Aim: find the thickness of a film with (11-20) faces at which the minimum direct gap of Mg3HgTe3S (P3m1) reaches 1.88 eV, within 0.05 eV. Calculations with PBEsol in VASP 6.6.1 answer this. Only the settings 4.5, 6.7, 8.9 and 11.1 Å can be computed.

The search starts at 8.9 Å. The result is 1.70 eV. Too low. With one run, the way to go is unclear. The second run, at 11.1 Å, gives 1.46 eV. The step made things worse. At 6.7 Å, on the other side, the run gives 1.89 eV. The result is close enough to the target. No further run is needed.